We want the pressure at which CsHgF3 (cubic perovskite) has a mean nearest-neighbour distance of 2.447 Å, to within 0.005 Å. To find it we run PBEsol in Quantum ESPRESSO 7.5 at several settings. Calculations can be done at 0, 2.5, 5 and 10 GPa, and at no other setting.

Starting point: 0 GPa, which gives 2.477 Å. The value so far is too high. Since pressure usually brings the atoms closer together, the next setting to try is 5 GPa, which gives 2.419 Å.

A linear estimate from the last two runs points to about 2.6 GPa. We run at the closest available setting, 2.5 GPa, and get 2.446 Å. This is close enough to the target of 2.447 Å, and the search stops after three runs.